## Screening films with (110) faces that contain arsenic by electron affinity

Goal: an electron affinity of 4.411 eV, within 0.010 eV, among 8 films with (110) faces that contain arsenic. The electron affinity comes from r2SCAN calculations in GPAW, one candidate at a time. For each candidate, the table below lists the band gap from earlier calculations.

\begin{tabular}{lrrr}
\hline
candidate & crystal structure & film & band gap (eV) \\
\hline
MgSiAs2(110) & I-42d & 8.4 Å & 1.1 \\
MgSnAs2(110) & I-42d & 8.6 Å & 1.1 \\
ScAsO4(110) & I4\_1/amd & 9.5 Å & 4.1 \\
GaAs(110) & zinc blende & 8.0 Å & 1.3 \\
AlAs(110) & – & 14 Å, As at the surface & 1.2 \\
Al7As5N2(110) & – & 14 Å, N at the surface & 0.3 \\
BeSiAs2(110) & I-42d & 3.8 Å & 1.5 \\
ZnSnAs2(110) & I-42d & 8.3 Å & 0.7 \\
\hline
\end{tabular}

Earlier results for films with (110) faces that contain arsenic show that those with a larger band gap mostly have a smaller electron affinity. This guides the choice of the next candidate.

The first candidate is Al7As5N2(110), and its electron affinity comes out as 4.431 eV.

Since the value is too high, a larger band gap is needed. ZnSnAs2(110) has 0.7 eV and gives 4.412 eV.

This is the crystal that was looked for, so the search ends here.